We wish to determine the biaxial strain in the (0001) plane that brings the minimum direct gap of LuAl2BiO6 (R3) to 2.879 eV, to within 0.020 eV. The calculations are made in GPAW with PBEsol+D3. The crystal structures used here had previously been relaxed with PBE. The calculations can be carried out only at the following settings: -2.4, -1.2, 0, +1.2 and +2.4 %.

To begin with, we try 0 %, and the result is 2.964 eV. Because the value is too high and one run gives no sense of direction, we make a second run, at +1.2 %. This gives 2.866 eV. The value agrees with the target of 2.879 eV within the tolerance, which concludes the search after two runs. An interpolation between the runs suggests that the value of exactly 2.879 eV corresponds to roughly +1.04 %.